Selecting from crystals of space group Cc a crystal with a chosen band gap

Calculations with r2SCAN in GPAW 26.7.0 are used to find which of 12 crystals of space group Cc has a band gap of 2.9 eV, within 0.1 eV. They are made for one candidate at a time. A word on the structures: they were relaxed with PBE before the calculations reported here. What we know in advance is the mean atomic mass of each candidate, shown in the table below.

| candidate | mean atomic mass (u) |
|---|---|
| AlGaInP3 | 50.74 |
| LiAsSe2 | 59.95 |
| GaCuAsCl | 60.91 |
| PdPtSi2 | 89.42 |
| GaIn2P3 | 65.38 |
| GaIn2N3 | 56.90 |
| ZrSiN2O | 32.66 |
| Cu3I2Br | 87.39 |
| SiGeN2O | 28.95 |
| ScAl3N4 | 22.74 |
| LiPSe2 | 48.96 |
| AlGa2N3 | 34.74 |

The choice is guided by what earlier results show for crystals of space group Cc: a higher mean atomic mass usually comes with a smaller band gap. Starting with ScAl3N4, we find a band gap of 4.3 eV. This is too high, so the next candidate should have a higher mean atomic mass: LiPSe2, with a mean atomic mass of 48.96 u. It gives 1.1 eV. A linear estimate from the last two results places the target near a mean atomic mass of 34.21 u. The closest candidate left is AlGa2N3, with 34.74 u. It yields 2.9 eV. This crystal is therefore the one we were looking for.